Among 13 crystals of three elements, one is sought whose longitudinal speed of sound equals 3.278 km/s to within 0.080 km/s. Calculations with Stillinger-Weber in LAMMPS are made for a single candidate at a time.

The candidates and their mean nearest-neighbour distance, as obtained in earlier calculations, are tabulated below.

| candidate | structure | mean nearest-neighbour distance (Å) |
|---|---|---|
| ZnHg3Se4 | P3m1 | 2.5577 |
| CdHg3S4 | P-43m | 2.5314 |
| Zn2TeS | P3m1 | 2.4405 |
| HgCdSe2 | P6_3mc | 2.6234 |
| Cd4HgS5 | R3m | 2.5274 |
| Zn3Hg2S5 | R3m | 2.3853 |
| Hg2TeS | R3m | 2.6030 |
| Zn5Cd3S8 | P3m1 | 2.3735 |
| Zn5Cd3S8 | Pm | 2.3744 |
| Zn2TeSe | R3m | 2.5099 |
| Zn5Cd2S7 | R3m | 2.3585 |
| Zn6TeS5 | P31m | 2.3792 |
| Zn4Te3Se | I-42m | 2.5385 |

For crystals of three elements, previous results indicate that the longitudinal speed of sound is mostly lower where the mean nearest-neighbour distance is larger, and the search makes use of this.

Zn5Cd2S7 is taken first, and its longitudinal speed of sound is 5.364 km/s. Since the result is above the target, Hg2TeS is chosen next for its larger mean nearest-neighbour distance of 2.6030 Å. Its result is 3.004 km/s. Linear estimate from the last two results: mean nearest-neighbour distance about 2.5746 Å. Closest remaining candidate: ZnHg3Se4, at 2.5577 Å. Result: 3.279 km/s. That matches the target of 3.278 km/s to within tolerance, so this crystal is the one sought, found after three runs.